We look among 10 crystals of three elements for one with a shear modulus of 88 GPa, within 5 GPa. The shear modulus is calculated with revPBE in SIESTA, one candidate after another.

We begin from the volume per atom of the candidates, taken from earlier calculations and given in the table that follows.

\begin{tabular}{lrr}
\hline
candidate & structure & volume per atom (Å³) \\
\hline
CdPbTe2 & R-3m & 33.079 \\
ScInN2 & P-4m2 & 15.739 \\
Al3Sb2As & Imm2 & 28.413 \\
YSc2N3 & P-3m1 & 12.785 \\
YAlN2 & P3m1 & 14.690 \\
AlMoN2 & P-3m1 & 9.457 \\
MgCd3Te4 & P3m1 & 37.534 \\
RuMoN2 & P-3m1 & 10.142 \\
ScGaO3 & cubic perovskite & 13.780 \\
BaZrO3 & cubic perovskite & 15.368 \\
\hline
\end{tabular}

For crystals of three elements, earlier results indicate that the shear modulus is mostly lower where the volume per atom is larger. The choice of candidates follows this trend.

For CdPbTe2, the first candidate, the calculation yields 18 GPa. To raise the value, the next candidate is ScInN2, with a smaller volume per atom, namely 15.739 Å³. Its result is 44 GPa. The result lies below the target, and we therefore turn to a crystal with a smaller volume per atom: RuMoN2, whose volume per atom is 10.142 Å³. It gives 105 GPa. Drawing a straight line through the last two results, we expect the target near a volume per atom of 11.702 Å³. The closest remaining candidate is YSc2N3 (12.785 Å³), which yields 132 GPa. For YSc2N3 the value has moved the wrong way, although the volume per atom suggested otherwise. This is a reminder that the volume per atom is only a rough guide, and the search continues. Since the value is too high, we choose BaZrO3, which has a larger volume per atom of 15.368 Å³. The calculation yields 90 GPa. This value lies within the tolerance of the target, so this crystal is the one we were looking for.